Tuning the density of Li5SbO5 (C2/m) by strain along [001] under uniaxial stress

We search for the strain along [001] under uniaxial stress that brings the density of Li5SbO5 (C2/m) to 3.53 g/cm³. The tolerance is 0.01 g/cm³. All runs use PET-OMat-S in UPET 0.3.1. We can run at -3, -1.5, 0, +1.5 and +3 %. No other settings are possible.

A run at 0 % comes first. It gives 3.56 g/cm³.

The current value is too high. The next setting follows from physics, because stretching a crystal usually lowers its density. We choose +1.5 %. It yields 3.53 g/cm³. This falls within the tolerance of the target value, 3.53 g/cm³. The search ends after two runs.